I looked for a crystal among 14 crystals that contain aluminium whose formation energy is -1.497 eV/atom to within 0.060 eV/atom, computing one at a time with r2SCAN in GPAW 26.7.0. Here are the candidates with their volume per atom, taken from earlier calculations:

```
candidate     structure  volume per atom (Å³)
GaAlN2            P-4m2                 11.07
LuSc2AlN4         I-4m2                 11.28
TiAlAgTe4           I-4                 32.86
ZrAl2PbO6           R32                 10.51
Ti2AlW2C3          P3m1                 11.90
NbAl6Mo            Cmmm                 15.33
AlAgPbTe4           I-4                 34.70
Li2AlInTe4          I-4                 31.76
ZnAl2Te4            I-4                 30.90
Ti3Nb3Al2C4        P3m1                 13.07
Al3Rh        Cu3Au type                 14.30
HfAlNi            P-62m                 15.46
Y2Sc2AlInN6          Cm                 12.21
Al2CuPt          P4/mmm                 13.77
```

For crystals that contain aluminium, previous calculations show volume per atom and formation energy mostly rising together: a larger volume per atom, a higher formation energy. The choice follows from that.

I started with LuSc2AlN4. Its formation energy comes out as -1.797 eV/atom. Too low. A larger volume per atom should help, so the next candidate is HfAlNi, with a volume per atom of 15.46 Å³. It gives -0.680 eV/atom. A straight line through the last two results puts the target at a volume per atom of about 12.40 Å³. Closest among those left is Y2Sc2AlInN6 (12.21 Å³), which gives -1.473 eV/atom. It matches -1.497 eV/atom, which ends the search after three runs.